The question was at which biaxial strain in the (111) plane the in-plane stress of Li2O (antifluorite) would be 1.581 GPa, with a tolerance of 0.300 GPa. It was answered by runs with r2SCAN in GPAW. Only the settings -1.6, -0.8, +0.8 and +1.6 % were open to calculation.

A first calculation at -1.6 % yielded -3.476 GPa. The value so far was too low. Since more stretching needs more tensile stress, the next run used +0.8 %, which gave 1.553 GPa. The result lay within the tolerance around the target of 1.581 GPa, so no further run was made.